The goal is a lattice parameter a of 3.12 Å for Al2In2BN5 (R3m), give or take 0.01 Å. The question is what pressure gets there. We use PET-OMat-S calculations in UPET to find out. Runs were possible at a fixed set of settings only. These were 0, 3, 6 and 12 GPa.

At 0 GPa, the calculation gives 3.20 Å.

The search tries 3 GPa next and gets 3.18 Å. The reason for this choice is simple. The value was too high, and pressure usually shortens the lattice parameters.

Draw a straight line through the last two points. It reaches the target near 12.0 GPa. At 12 GPa, the nearest option, the result is 3.12 Å.

This is close enough to the target of 3.12 Å. The search stops after three runs.